Runs with PBE+D3(BJ) in SIESTA 5.4.2 were used to locate the biaxial strain in the (0001) plane at which the volume per atom of MgCdTe2 (P3m1) equals 34.524 Å³ to within 0.060 Å³. We can run the calculations at -1.6, -0.8, 0, +0.8 and +1.6 % and at no other setting.

At 0 %, the first calculation gives 34.222 Å³. So far the value is too low. The next setting follows from the fact that stretching a crystal usually gives it more volume, which points to +0.8 %. Its result is 34.501 Å³. The value is acceptably close to 34.524 Å³, so no further runs are needed.